Target volume per atom of GeSnTe2 (P4/mmm) and the corresponding biaxial strain in the (001) plane

For GeSnTe2 (P4/mmm), the biaxial strain in the (001) plane that brings the volume per atom to 30.75 Å³ within 0.09 Å³ was sought through calculations with PBE in Quantum ESPRESSO. Calculations can be performed only at the following settings: 0, +1, +2 and +3 %.

The first run, at +3 %, gave 31.90 Å³. The result up to this point was too high. This, together with the fact that stretching a crystal usually gives it more volume, led to +2 % being calculated next, and 31.30 Å³ was obtained.

According to a straight line through the two latest results, the target lies at about +1.1 %. At +1 %, the nearest possible setting, 30.70 Å³ was obtained. The target of 30.75 Å³ was thus met within the tolerance, and no further runs were made.